## Reaching a wanted band gap in KMgAs (P4/nmm) by adjusting the biaxial strain in the (100) plane

The question for KMgAs (P4/nmm) is this: at which biaxial strain in the (100) plane does its band gap come to 0.99 eV, within 0.02 eV? Calculations with PW91 in SIESTA will tell us. We should keep in mind that runs are possible only at -3, -1.5, 0, +1.5 and +3 %.

At 0 %, the first calculation gives a value of 1.15 eV.

We are above the target and need a second point to see which way to go. At +1.5 % the calculation gives 1.00 eV.

This meets the target of 0.99 eV within the tolerance, which brings the search to an end.